# A formation energy target and a screen of crystals of space group Pm that contain carbon

The question is which of 15 crystals of space group Pm that contain carbon has a formation energy of 0.538 eV/atom, within 0.070 eV/atom. The formation energy is calculated with PBE in VASP, one candidate at a time. The table below lists the volume per atom of each candidate, as known from earlier calculations.

| candidate | volume per atom (Å³) |
|---|---|
| Ti4Ge3C | 17.139 |
| Ta2Nb4C3N3 | 11.239 |
| Si4GeSnPbC5 | 14.257 |
| TaNb2CN2 | 11.777 |
| Ta4Nb2CN5 | 11.654 |
| Si2GeSn2CN8 | 12.102 |
| Ge2Pb5C | 28.973 |
| Si3Sn4C | 22.499 |
| Sr2CaMgC4O12 | 12.150 |
| Ta2NbV2CrC4 | 11.456 |
| Nb4CN3 | 12.018 |
| Si4GeSn2C5 | 13.865 |
| Si5Sn3C4 | 16.400 |
| TiSiC2 | 11.825 |
| LiAgCO3 | 12.599 |

Going by earlier results for crystals of space group Pm that contain carbon, those with a larger volume per atom mostly have a higher formation energy. This guides which one to try.

1. Starting with Si4GeSnPbC5, the result is 0.392 eV/atom.
2. Too low. Moving to a larger volume per atom, the next candidate is Si5Sn3C4 at 16.400 Å³, giving 0.563 eV/atom.

With that, the search is over, since this crystal meets the target within tolerance.